Which of the crystals that contain lead reaches a target band gap

The question is which of 12 crystals that contain lead has a band gap of 2.2 eV, to within 0.1 eV. We answer it with PBEsol calculations in GPAW, one candidate at a time. Before these calculations, the crystal structures are relaxed with r2SCAN.

For every candidate, the mean atomic mass is already known and appears in the following table.

```
candidate	mean atomic mass (u)
MgPb4Se2S3 (Cm)	110.7
SrPbTe2 (R-3m)	137.5
Ge2PbTe3 (Immm)	122.5
ZrSiPb2O6 (Amm2)	63.0
Sn3Pb (I-42d)	140.8
Ca2ZrPbO6 (Fm-3m)	47.5
ZnCdPb10Te12 (C2/m)	157.5
Mg5PbTe2Se4 (Cm)	75.0
Pb3Se2S (C2/m)	135.3
HgPbO3 (R32)	91.2
Si2Ge4SnPb (I-4)	84.1
Cd2PbSe3 (P3m1)	111.5
```

Earlier results for crystals that contain lead show that those with a higher mean atomic mass mostly have a smaller band gap, and this trend guides the choice among the candidates. We start with Mg5PbTe2Se4, whose band gap comes out at 1.7 eV. Since the result is too low, the next candidate has a lower mean atomic mass. For ZrSiPb2O6 (63.0 u), we obtain 2.2 eV. This crystal meets the requirement, and no further candidates need checking.